Using VASP 6.6.1 with PBEsol, we look for the strain along [001] under uniaxial stress at which the transverse strain of TiNbSi4 (F222) comes to -0.275 %, to within 0.030 %. Runs are possible only at -1.5, -0.75, +0.75 and +1.5 %.

Starting at +0.75 % yields -0.132 %.

Next is +1.5 %, chosen because a crystal that is stretched in one direction usually shrinks across it and the value so far is too high. It gives -0.267 %.

The target of -0.275 % is met within the tolerance, and the search is complete after two runs.